A crystal with a formation energy of −1.45 eV/atom, within a tolerance of 0.10 eV/atom, is sought among 9 crystals that contain sodium. Calculations are performed one crystal at a time, with r2SCAN in the unnamed plane-wave code. Earlier calculations provide the volume per atom for every candidate, as shown below.

```json
[
  {"candidate": "NaAlO2 (P4_12_12)", "volume per atom (Å³)": 12.43},
  {"candidate": "NaAlGa (P4/nmm)", "volume per atom (Å³)": 21.45},
  {"candidate": "Na2Au (I4/mcm)", "volume per atom (Å³)": 24.88},
  {"candidate": "NaZnP (P4/nmm)", "volume per atom (Å³)": 18.58},
  {"candidate": "KNaInHg (P4/nmm)", "volume per atom (Å³)": 30.98},
  {"candidate": "Na3VTe4 (P-43m)", "volume per atom (Å³)": 53.56},
  {"candidate": "NaHgP (P4/nmm)", "volume per atom (Å³)": 22.42},
  {"candidate": "Na2TaNbO6 (P4/mmm)", "volume per atom (Å³)": 12.29},
  {"candidate": "NaCuO (I4/mmm)", "volume per atom (Å³)": 14.88}
]
```

Among crystals that contain sodium, a larger volume per atom has mostly been found together with a higher formation energy in earlier results, and the search is guided accordingly. The search begins with Na2Au, giving −0.28 eV/atom. As the last result is too high, NaAlO2, with a smaller volume per atom (12.43 Å³), was calculated next and gave −2.81 eV/atom. A linear estimate from the last two points places the target near a volume per atom of 19.12 Å³. The closest remaining candidate is NaZnP, at 18.58 Å³, which yielded −0.53 eV/atom. Joining the last two results by a straight line, the target corresponds to a volume per atom of approximately 16.10 Å³. The calculation for NaCuO, the nearest remaining candidate at 14.88 Å³, gave −1.10 eV/atom. The search was ended without a match. On the basis of the results so far and the rule that guided the search, the wanted crystal is expected to have a volume per atom between 12.43 Å³ and 14.88 Å³, but none of the untried candidates falls in that range. The closest result was obtained for NaCuO, at −1.10 eV/atom.